For 10 crystals that contain tantalum, the question is which one reaches a band gap of 0.9 eV within 0.1 eV. One candidate after another is calculated with PBEsol, using GPAW 26.7.0. The geometries come from an earlier relaxation with PBE.

Each candidate's mean atomic mass, known beforehand, is given in the following table.

```
candidate,mean atomic mass (u)
Li5TaSe5 (C2/m),55.50
YTaO4 (I4_1md),55.64
HfTaSi4 (F222),78.63
TaAlO4 (P-4m2),45.32
TaCrP2 (Imm2),73.72
YTaSi2O8 (I-4m2),37.83
TaNbAl2O8 (Cm),37.98
TaSbO4 (Cmmm),61.12
HfTaNb2C4 (P-6m2),74.16
TaAs2 (P6_222),110.26
```

Earlier results for crystals that contain tantalum show that those with a higher mean atomic mass mostly have a smaller band gap, and this guides the choice. As a starting point, YTaSi2O8 is calculated, giving a band gap of 3.3 eV. Because the last result is too high, TaCrP2 is chosen next for its higher mean atomic mass, 73.72 u. It yields 0.0 eV. According to a linear estimate from the last two results, the target corresponds to a mean atomic mass of about 63.93 u. The nearest remaining candidate is TaSbO4, at 61.12 u, which yields 0.9 eV. That crystal meets the target of 0.9 eV, and the search stops here.